This section searches for the biaxial strain in the (11-20) plane that gives Ti2Nb3N5 (R-3m) a strain normal to the plane of 0.657 %, with a tolerance of 0.100 %. All runs use MACE-MPA-0, as implemented in MACE 0.3.16. Calculations are available only at -1, -0.5, +0.5 and +1 %.

At −1 %, the first run yields 0.967 %. Given that a crystal that is stretched in a plane usually gets thinner across it and that the present value is too high, the next run uses +0.5 %. Its result is −0.457 %. A straight line through the last two runs reaches the target at about −0.67 %. The nearest available setting is −0.5 %, which gives 0.475 %. The results for −1 % and −0.5 %, two neighbouring settings, lie on either side of 0.657 % and both miss the tolerance. The best available setting is −0.5 %, giving 0.475 %. By linear interpolation, the target corresponds to approximately −0.68 %.